Finding the biaxial strain in the (001) plane that gives NbPb2SbO6 (Amm2) a set minimum direct gap

We calculate the minimum direct gap of NbPb2SbO6 (Amm2) with PBE in CP2K at several values of the biaxial strain in the (001) plane until it equals 1.82 eV within 0.01 eV. Each structure was first relaxed with PBEsol. The calculations can be run at 0, +0.8, +1.6 and +2.4 % and at no other setting.

The run at 0 % comes out at 2.10 eV. Since the first run, at an end setting, already gave a value that is too high, only one side is left. Next: +1.6 %, giving 1.97 eV.

The trend is right but too small, so +2.4 % follows and gives 1.81 eV. The target of 1.82 eV is met within the tolerance, and the search stops here.